The task is to find the biaxial strain in the (001) plane at which MgCo2Sn2S2 (C2/m) has a mean nearest-neighbour distance of 2.4000 Å, within 0.0006 Å, using PET-OMat-S in UPET 0.3.1. Calculations are available only at the following settings: -4.5, -3, -1.5 and 0 %.

A first run is made at 0 %. It gives 2.4081 Å.

The result is too high, and because stretching a crystal usually moves its atoms apart, the next setting is -3 %. It yields 2.4003 Å. The result meets the target of 2.4000 Å within the tolerance, so no further run is needed. The search took two runs.